We run VASP with rev-vdW-DF2 at several values of the biaxial strain in the (0001) plane until the maximum zone-centre phonon frequency without LO shift of MoTeS (R3m) lies within 0.60 cm⁻¹ of 402.53 cm⁻¹. Runs are possible only at -2.4, -1.6, -0.8 and 0 %, and the search therefore stays within this set.

We start at −0.8 % and obtain 406.22 cm⁻¹. We are above the target and do not yet know the direction, so we probe −1.6 %. The result is 409.94 cm⁻¹. The last two runs define a line that meets the target at roughly −0.01 %. We take the nearest setting, 0 %, and get 402.47 cm⁻¹. The result meets the target of 402.53 cm⁻¹ within the tolerance, so the search stops here.

All runs from this protocol appear below, in the order we carry them out.

| strain (%) | max. phonon at Γ, no LO shift (cm⁻¹) |
|---|---|
| −0.8 | 406.22 |
| −1.6 | 409.94 |
| 0 | 402.47 |